The question is which pressure gives Mg (hcp) a mean nearest-neighbour distance of 3.1228 Å, to within 0.0060 Å, and it is answered by MEAM calculations in LAMMPS. Here the available settings are 0, 1.5, 3 and 6 GPa, and results exist for no others.

At 0 GPa, the first run gives a value of 3.1914 Å. The result up to now is too high. It is known that pressure usually brings the atoms closer together, so the setting should be changed in that sense, and we therefore try 3 GPa, obtaining 3.1195 Å. That is close enough to the target, and the search is complete after two runs.